### Screening crystals of space group P-43m for a target mean nearest-neighbour distance

Task: find which of 12 crystals of space group P-43m has a mean nearest-neighbour distance of 2.5333 Å, within 0.0300 Å. Mean nearest-neighbour distance is calculated one candidate at a time with r2SCAN in VASP 6.6.1.

The table gives the known mean atomic mass of every candidate.

| candidate | mean atomic mass (u) |
|---|---|
| SiGeC4N8 | 18.63 |
| Hf3TiO8 | 59.28 |
| Mg3Cu3Bi4 | 109.95 |
| Au4NF | 136.81 |
| GaAl3N4 | 25.84 |
| AlGa3P4 | 45.01 |
| Si4Ge3Sn | 56.12 |
| Y4Sb2S3 | 77.26 |
| Cu3PSe4 | 67.19 |
| MgBe3Te4 | 70.22 |
| GaAl3As4 | 56.29 |
| VCu3Te4 | 94.00 |

Among crystals of space group P-43m, a higher mean atomic mass has mostly gone with a larger mean nearest-neighbour distance in earlier results. The search uses this to choose candidates.

Candidate one, Si4Ge3Sn, yields 2.4396 Å.

Cu3PSe4 follows, chosen for its higher mean atomic mass of 67.19 u. Result: 2.3485 Å.

Cu3PSe4 does not follow the rule of thumb. Its result moved away from the target, so mean atomic mass alone does not decide. Y4Sb2S3 follows, chosen for its higher mean atomic mass of 77.26 u. Result: 2.8214 Å.

A straight line through the last two results puts the target at a mean atomic mass of about 71.13 u. Closest among those left is MgBe3Te4 (70.22 u), which gives 2.5223 Å.

The target is met within the tolerance, and this crystal ends the search.